**Which of the crystals of space group I4/m has the wanted longitudinal speed of sound**

The target was a longitudinal speed of sound of 5.81 km/s, within 0.10 km/s. The candidates were 9 crystals of space group I4/m. I calculated one at a time, with PBEsol in the unnamed plane-wave code.

Earlier calculations give the mean nearest-neighbour distance for each candidate:

| candidate | mean nearest-neighbour distance (Å) |
|---|---|
| Sr2TiNbO6 | 2.11 |
| Ni4W | 2.50 |
| Zr5Se4 | 2.75 |
| Ta4NbC4 | 2.13 |
| HfTi4N4 | 2.05 |
| Nb5Se4 | 2.62 |
| Pd4W | 2.70 |
| Sc5GeTe4 | 2.75 |
| Pt4W | 2.73 |

I chose by mean nearest-neighbour distance. In earlier results for crystals of space group I4/m, crystals with a larger mean nearest-neighbour distance mostly have a lower longitudinal speed of sound. The first candidate was Sc5GeTe4. Its longitudinal speed of sound came out at 4.60 km/s. The result was below the target. So I went to a smaller mean nearest-neighbour distance and chose Ni4W (2.50 Å). That gave 5.78 km/s. This one fits, so I stopped here.